Aim: the pressure that brings the mean nearest-neighbour distance of Co3NiSi8 (Pm-3m) to 2.271 Å, within 0.003 Å. Method: SevenNet-0 in SevenNet 0.13.0. The set of settings I can compute is fixed to 0, 4, 8, 12 and 16 GPa, and no other setting can be checked.

My first calculation is at 0 GPa, with a result of 2.321 Å.

So far the value is too high. It is known that pressure usually brings the atoms closer together. I therefore choose 8 GPa as the next setting and obtain 2.285 Å.

I estimate the target at about 11.1 GPa with a straight line through the previous two runs. Running at 12 GPa, the nearest setting, I obtain 2.271 Å.

That meets the target of 2.271 Å within the tolerance, and the search ends after three runs.